Among 9 crystals that contain indium, one is sought whose formation energy lies within 0.080 eV/atom of -2.254 eV/atom. Each candidate is calculated in turn with RPA@r2SCAN in VASP. No relaxation was performed at this stage. The structures had already been relaxed with HSE06. Known mean atomic mass of the candidates:

```
candidate	mean atomic mass (u)
InPF6 (R-3)	32.47
InCdPS (R3m)	72.57
Al2GaInCu4O8 (C2/m)	38.79
InAsF6 (R-3)	37.97
InAgSeS (R3m)	83.43
InAgO2 (R-3m)	63.67
InSbF6 (R-3)	43.82
InBN2 (R3m)	38.41
GaInAsP (Pmm2)	72.61
```

Among crystals that contain indium, earlier calculations indicate that a higher mean atomic mass usually goes with a higher formation energy, and the search is guided accordingly. The calculation of GaInAsP, as first candidate, yields -0.365 eV/atom. Too high. Moving to a lower mean atomic mass, the search takes InBN2, whose mean atomic mass is 38.41 u, and obtains 0.113 eV/atom. InBN2 does not follow the working rule: its result lies further from the target. The mean atomic mass cannot be the whole story, so the search proceeds. Since the value lies above the target, InPF6 is chosen for its lower mean atomic mass of 32.47 u. Its result is -2.520 eV/atom. The last two results, taken on a straight line, point to a mean atomic mass of about 33.07 u. The next candidate is therefore InAsF6 (37.97 u), giving -2.233 eV/atom. This is the crystal that was sought, and the search ends.